**Choice of biaxial strain in the (001) plane for a target volume per atom in Ti8CN7 (Cmmm)**

For Ti8CN7 (Cmmm) I look for the biaxial strain in the (001) plane that brings the volume per atom to 10.144 Å³ within 0.020 Å³. The runs are PET-OMat-S calculations done in UPET 0.3.1. I can only run calculations at the following settings: 0, +1, +2 and +3 %.

Beginning with 0 %, I get 9.694 Å³. With the value too low at this point, I use the fact that stretching a crystal usually gives it more volume. Accordingly I run +1 % next, which gives 9.835 Å³. A linear estimate from the last two runs puts the target near +3.2 %. I run at +3 %, the closest available setting, and get 10.131 Å³. This result lies close enough to 10.144 Å³, and the search ends after three runs.

For reference, here are all the runs described so far, in the order they were made.

```
strain (%)  volume per atom (Å³)
0                          9.694
1                          9.835
3                         10.131
```